**Search among crystals of two elements by maximum zone-centre phonon frequency without LO shift**

Among 8 crystals of two elements, the aim is a maximum zone-centre phonon frequency without LO shift of 441 cm⁻¹ within 10 cm⁻¹. Candidates are calculated one after another with PET-OMat-S in UPET.

Below, each candidate appears with its known mean atomic mass.

```
candidate,structure,mean atomic mass (u)
FeAs2,Pnnm,68.6
FeSb3,Im-3,105.3
RuMo,P4/mmm,98.5
MgAu,CsCl type,110.6
TiSi,Pnma,38.0
Si9C,R3m,26.5
Co5Pd,Amm2,66.8
Zn2Pb,cubic Laves,112.7
```

For crystals of two elements, earlier results point to a trend: a higher mean atomic mass mostly comes with a lower maximum zone-centre phonon frequency without LO shift. The choice of candidates follows it.

Starting with FeAs2, the calculation gives 310 cm⁻¹. With the value below the target, TiSi is tried next for its lower mean atomic mass of 38.0 u. The result is 441 cm⁻¹. With this crystal found, the search is complete after two runs.